Goal: a mean nearest-neighbour distance of 1.559 Å (within 0.002 Å) for C (diamond), to be reached by adjusting the biaxial strain in the (001) plane. All runs used PBEsol in ABINIT. We could run the calculations at -2, -1, 0, +1 and +2 %, and at no other settings.

The first run, at 0 %, gave 1.541 Å. Result too low. Because stretching a crystal usually moves its atoms apart, the search moved to +1 %, which returned 1.550 Å. From a straight line through the last two points, the target lay at about +2.0 %. At +2 %, the nearest available setting, the result was 1.559 Å. The result lay within the tolerance, so the search stopped there.